Locating the biaxial strain in the (0001) plane that yields the required mean nearest-neighbour distance in MoSeS (P-6m2)

At which biaxial strain in the (0001) plane does the mean nearest-neighbour distance of MoSeS (P-6m2) come to 2.4855 Å, within 0.0010 Å? Calculations with PBE+D3(BJ), run in GPAW, are used to find out. The settings open to calculation are limited to 0, +1, +2 and +3 %.

The first run, at 0 %, gives 2.4635 Å. At this stage the result is too low. It is known that stretching a crystal usually moves its atoms apart, so the search moved to +1 %, which gave 2.4702 Å. A linear estimate from the last two runs puts the target at roughly +3.3 %. The closest setting available is +3 %, and it gives 2.4849 Å. With 2.4849 Å at +3 %, the target of 2.4855 Å is reached. In total, three runs were made.